**Finding the biaxial strain in its plane at which Sb2Te3 (single layer) reaches a set maximum zone-centre phonon frequency without LO shift**

At which biaxial strain in its plane does the maximum zone-centre phonon frequency without LO shift of Sb2Te3 (single layer) reach 171.2 cm⁻¹, within 0.8 cm⁻¹? I answer this with r2SCAN calculations in the unnamed code. In this workflow I am limited to the settings -2, -1, 0, +1 and +2 %.

At −2 %, the first calculation yields 183.0 cm⁻¹. Because the first run, at the end of the range, gave a value that was too high, I could only move in one direction. I chose 0 % and obtained 175.3 cm⁻¹.

The straight line through the last two results crosses the target at about +1.1 %. At the nearest setting, +1 %, I get 171.3 cm⁻¹. That is within the tolerance, so the search stops here.